For SiC (P6_3mc), the biaxial strain in the (0001) plane is varied until the volume per atom is within 0.03 Å³ of 10.46 Å³. All runs use Tersoff in LAMMPS. Calculations are available only at -1, 0, +1 and +2 %.

The search starts at 0 %, which gives 10.09 Å³. +1 % is chosen next. The value so far is too low, and stretching a crystal usually gives it more volume. The run with +1 % gives 10.27 Å³.

Fitting a straight line to the last two results puts the target near +2.1 %. The run at +2 %, the closest available setting, gives 10.46 Å³. This value meets the target within the tolerance, and the search is finished after three runs.

Each run is given below, in the sequence in which it was carried out.

```json
[
  {"strain (%)": 0, "volume per atom (Å³)": 10.09},
  {"strain (%)": 1, "volume per atom (Å³)": 10.27},
  {"strain (%)": 2, "volume per atom (Å³)": 10.46}
]
```